The aim is to find the pressure at which the volume per atom of W (Pm-3n) reaches 15.99 Å³, within 0.02 Å³. Calculations with PBEsol in the unnamed code answer this. Only the settings -1, 0, 5 and 7.5 GPa are accessible in the calculations.

The initial setting is 0 GPa. It gives 15.94 Å³.

It is known that pressure lowers the volume per atom. With the current value too low, this fixes the side on which the next setting lies. The run at -1 GPa gave 15.99 Å³. The result meets the target of 15.99 Å³ within the tolerance. No further run is needed, and the search ends after two runs.